Which of 11 point defects in crystals that contain sulfur has a change in volume per atom of 1.128 %, within 0.200 %? Candidates are calculated one at a time with PET-MAD-S 1.6+D3(BJ) using UPET.

Previously calculated values of the distance to the site's neighbours are shown below. Each row is one candidate.

| candidate | crystal structure | defect | mean distance to neighbours (Å) |
|---|---|---|---|
| HfS2 | CdI2 type | I-doped, +1.6% biaxial strain in the (0001) plane, cell of 27 atoms | 2.9477 |
| Mo4Se5S3 | P3m1 | P-doped, cell of 36 atoms | 2.4256 |
| Zr2TiSe3S3 | P3m1 | Sc-doped, cell of 36 atoms | 2.6090 |
| Zn2SeS | R3m | As-doped, cell of 28 atoms | 2.3522 |
| MoS2 | P6_3/mmc | 25% I | 2.7768 |
| Cu2ZnSnS4 | I-4 | 12.5% Si | 2.1625 |
| Ga3InSe3S | P3m1 | 16.7% Hg | 2.6692 |
| GeSn4Se5S5 | P3m1 | 20% Cl | 2.8087 |
| WTeS | C2/m | 12.5% In | 2.4906 |
| TiSn3SeS7 | P3m1 | Bi-doped, cell of 36 atoms | 2.6952 |
| Cd2SeS | P3m1 | Ga-doped, cell of 32 atoms | 2.4197 |

The choice of candidate relies on earlier results for point defects in crystals that contain sulfur. In those results, the change in volume per atom is mostly larger where the distance to the site's neighbours is larger. First, WTeS with 12.5% In is calculated. It gives 3.811 %. The value is too high. The next crystal, Cu2ZnSnS4 with 12.5% Si, has a smaller distance to the site's neighbours of 2.1625 Å. The result is -1.265 %. From a straight line through the last two results, the distance to the site's neighbours should be about 2.3172 Å. As-doped Zn2SeS, with 2.3522 Å, is the nearest one left. It gives 0.133 %. The last two results, joined by a straight line, suggest a distance to the site's neighbours of about 2.4872 Å. P-doped Mo4Se5S3 is nearest among those left, at 2.4256 Å. It gives 0.135 %. The search stops with no crystal found. To fit, a crystal would need a distance to the site's neighbours of at least 2.4256 Å and at most 2.4906 Å. This follows from the results of four runs and from the rule used to pick candidates. No remaining candidate has such a distance to the site's neighbours. The nearest value came from P-doped Mo4Se5S3, which has 0.135 %.